**Search among crystals that contain carbon for a target volume per atom**

Search over 12 crystals that contain carbon for a volume per atom of 7.0 Å³, to within 0.5 Å³. Calculations: LDA in GPAW, one crystal at a time. Candidates with their known mean atomic mass:

| candidate | structure | mean atomic mass (u) |
|---|---|---|
| Si3Ge5Sn3C | P3m1 | 67.96 |
| Co2C | Pnnm | 43.29 |
| PbC | R-3m | 109.61 |
| AuCSN | P6_3mc | 63.76 |
| HfSiC2 | P-4m2 | 57.65 |
| WMoC | P3m1 | 97.27 |
| Ge8Pb3C | Pm | 101.22 |
| Si2Ge2SnC | Imm2 | 55.36 |
| NaC12 | P6/mmm | 12.86 |
| Ta4AlGeC2 | P-6m2 | 105.93 |
| TaSiC2 | P6_3mc | 58.26 |
| CO2 | P4_32_12 | 14.67 |

Within crystals that contain carbon, earlier results suggest that a higher mean atomic mass mostly means a larger volume per atom. Candidates picked with that in mind.

1. Started with Co2C. Its volume per atom comes out at 8.6 Å³.
2. That is above the target. Moved to a lower mean atomic mass with CO2, at 14.67 u. Result: 7.3 Å³.

Match found: this is the crystal that was looked for. Search closed.